**Crystals that contain lithium: locating a crystal by its Young's modulus**

The aim is to find, among 13 crystals that contain lithium, one with a Young's modulus of 150.8 GPa (tolerance 5.0 GPa). Each candidate is calculated in turn with SevenNet-0 in SevenNet. For reference, here is the formation energy of every candidate, taken from earlier calculations:

```
candidate                  formation energy (eV/atom)
LiGaS2 (R3m)                                   -0.915
RbLiTa2O6 (Pmm2)                               -2.642
LiLaSb2 (P4/nmm)                               -0.924
LiCdF3 (cubic perovskite)                      -2.110
LiAlSe2 (R3m)                                  -1.001
Li2VCoS4 (C2/m)                                -0.892
Li2Ga2TeSe3 (C2)                               -0.841
LiTaO2 (P6_3/mmc)                              -2.327
LiInO (P4/mmm)                                 -1.145
Li4MgZnSiGeO8 (Pm)                             -2.267
Li6Hf2Se7 (C2/c)                               -1.274
Li2MgSnSe4 (Pc)                                -0.954
Li3LaBiP (P3m1)                                -0.847
```

Among crystals that contain lithium, a higher formation energy has mostly gone with a lower Young's modulus in earlier results, so the search uses that.

I started with LiAlSe2. Result: 40.0 GPa. Too low, so next a crystal with a lower formation energy: RbLiTa2O6 (-2.642 eV/atom), which gives 191.4 GPa. Linear estimate from the last two points: formation energy about -2.202 eV/atom. Nearest candidate left: Li4MgZnSiGeO8 at -2.267 eV/atom. Result: 106.4 GPa. Fitting a line through the last two results gives a formation energy of roughly -2.463 eV/atom. Of the remaining crystals, LiTaO2 comes closest with -2.327 eV/atom, and gives 151.5 GPa. That is close enough to 150.8 GPa to be within the tolerance, so this crystal is the one sought.